**Choice of the biaxial strain in the (010) plane for a wanted density in Cd3HgTe4 (Cm)**

For Cd3HgTe4 (Cm), a density of 6.422 g/cm³ is wanted, within 0.004 g/cm³. The biaxial strain in the (010) plane that gives it is found from PET-OMAD-S calculations in UPET. No settings other than -1.5, -1, -0.5 and 0 % can be used for the runs.

First, 0 % is tried. It gives 6.335 g/cm³.

-0.5 % is chosen next. The reason is that the current value is too low and stretching a crystal usually lowers its density. The run at -0.5 % gives 6.364 g/cm³.

A straight line through the last two runs reaches the target at about -1.50 %. The nearest available setting is -1.5 %. It gives 6.421 g/cm³.

This is within the tolerance, and the search ends.